### HfTi2Nb3N6 (C2/m): choice of share of N replaced by C for a target Young's modulus

This entry looks for the share of N replaced by C at which HfTi2Nb3N6 (C2/m) has a Young's modulus of 469 GPa, within 8 GPa. The runs use MACE-MPA-0 in MACE 0.3.16. No setting other than 16.7, 50, 83.3 and 100 % is open for a run.

At 83.3 %, the first result is 441 GPa. The value lies below the target. A second point is needed. At 100 %, the result is 468 GPa. This is within the tolerance of the target. The search ends.